The question here is at which biaxial strain in the (001) plane the density of NbC (rock salt) comes within 0.01 g/cm³ of 7.38 g/cm³. I answered it with PBE calculations in CP2K 2026.2. Calculations are possible at 0, +0.75, +1.5 and +2.25 % only, and at no other setting.

I started at 0 %, which gives 7.66 g/cm³. So far the value is too high. Since stretching a crystal usually lowers its density, I moved to +1.5 %, which gives 7.47 g/cm³. A straight line through the last two runs reaches the target at about +2.21 %. The nearest setting available is +2.25 %, which gives 7.38 g/cm³. I accepted this value, since it lies within the tolerance, and made no further runs.